We're searching for the share of Zr replaced by Hf that gives ZrO2 (P4_2/nmc) a volume per atom of 11.292 Å³, plus or minus 0.010 Å³, by running r2SCAN in the unnamed code at several settings. Runs exist for 0, 25, 50, 75 and 100 %. Those are the only settings we can pick from.

At 25 %, the first calculation comes out at 11.246 Å³. We're below the target, and from one run we can't see which way to go. The next run, at 50 %, gives 11.195 Å³.

A straight line through the last two results hits the target at roughly 2 %. The nearest setting to that is 0 %, which gives 11.297 Å³. So the result falls within the tolerance, and the search is finished after three runs.